## Searching among crystals that contain silicon for a crystal with a given maximum zone-centre phonon frequency without LO shift

Here I look among 10 crystals that contain silicon for one with a maximum zone-centre phonon frequency without LO shift of 374.8 cm⁻¹ within 20.0 cm⁻¹, calculating each candidate in turn with PBE in the unnamed code.

The table below shows the mean nearest-neighbour distance for every candidate, taken from earlier calculations.

| candidate | structure | mean nearest-neighbour distance (Å) |
|---|---|---|
| Al4SiC2 | R-3m | 2.06 |
| Si2CO6 | C222 | 1.49 |
| CoIrSi4 | P4/mmm | 2.35 |
| ZrTiSi2Ge2 | F222 | 2.65 |
| ZnIn2SiO6 | P-6m2 | 1.92 |
| Ni2Pt2Si3Ge | P4mm | 2.35 |
| Si2GeSnC2 | P3m1 | 2.00 |
| SnSiO4 | I-4 | 1.69 |
| TiPtSi | half-Heusler | 2.55 |
| Ni4Si3Ge | R3 | 2.38 |

Earlier results for crystals that contain silicon show that those with a larger mean nearest-neighbour distance mostly have a lower maximum zone-centre phonon frequency without LO shift. I use this to choose the next candidate.

1. First I calculate SnSiO4: 919.5 cm⁻¹.
2. The result is above the target. Next I try CoIrSi4, whose mean nearest-neighbour distance is larger (2.35 Å), and obtain 392.3 cm⁻¹.

That matches the target of 374.8 cm⁻¹ within the tolerance, so I stop here.